ZrTi2MoC4 (C2/m): density against biaxial strain in the (001) plane

For ZrTi2MoC4 (C2/m), the density is to be brought to 6.19 g/cm³ within 0.01 g/cm³ by choosing the biaxial strain in the (001) plane. Runs use PET-OMat-S in UPET. No setting other than 0, +0.75, +1.5 and +2.25 % can be run.

A first run is made at 0 %. It gives 6.32 g/cm³. The value so far is too high. Since stretching a crystal usually lowers its density, the next setting is +0.75 %, on the side this points to. It gives 6.26 g/cm³.

A straight line through the two latest points meets the target at roughly +1.62 %. Next is +1.5 %, the nearest available, giving 6.19 g/cm³. That is within the tolerance, so the search ends here.